Among crystals of two elements: a crystal with a target effective hole mass

Here, 8 crystals of two elements are candidates. One of them should have an effective hole mass of 0.255 mₑ, within 0.050 mₑ. The candidates are calculated one by one with r2SCAN, using VASP.

Earlier calculations give the following values of band gap for the candidates.

```
candidate     structure  band gap (eV)
Li3As          P6_3/mmc            1.0
CsSb             P2_1/c            0.8
MnO2             P4_2nm            1.1
AuCl           I4_1/amd            2.1
CsO                Immm            2.1
InS                Pnnm            1.8
Al4Br7             R-3m            2.7
Mg2Si      antifluorite            0.4
```

Among crystals of two elements, a larger band gap has mostly been found together with a larger effective hole mass. The choice of candidates is guided by this. The search begins with CsSb. It gives 0.605 mₑ. This is too high. So a crystal with a smaller band gap is taken next: Mg2Si, with 0.4 eV. It gives 0.259 mₑ. This crystal is accordingly the one looked for, and no further crystals are examined.